Locating the biaxial strain in the (001) plane that gives Zr3HfO8 (Amm2) a chosen strain normal to the plane

The aim is to find the biaxial strain in the (001) plane at which the strain normal to the plane of Zr3HfO8 (Amm2) reaches −0.5 %, to within 0.1 %. Calculations with PET-MAD-S 1.6 in UPET 0.3.1 are used for this. The available settings are limited to -3, -1.5, +1.5 and +3 %.

First run: −1.0 % at +3 %.

So far the value is too low. It is known that a crystal that is stretched in a plane usually gets thinner across it. Accordingly, +1.5 % is tried next and gives −0.5 %.

That is close enough to −0.5 %, and the search finishes here.